I am looking for the pressure at which the volume per atom of CaHfAl2O6 (R32) comes to 9.93 Å³ (within 0.03 Å³), using MACE-MPA-0 in MACE. I have set up calculations at 0, 3, 6, 9 and 12 GPa only. Settings between these values are not possible.

My first calculation was at 0 GPa. The result is 10.08 Å³. The value so far was too high. Since pressure lowers the volume per atom, I moved to 6 GPa, on the side this points to, and obtained 9.77 Å³. The linear estimate from the last two runs is about 2.9 GPa. At 3 GPa, the nearest setting I can use, the result is 9.91 Å³. That is close enough to the target of 9.93 Å³, and the search ends here.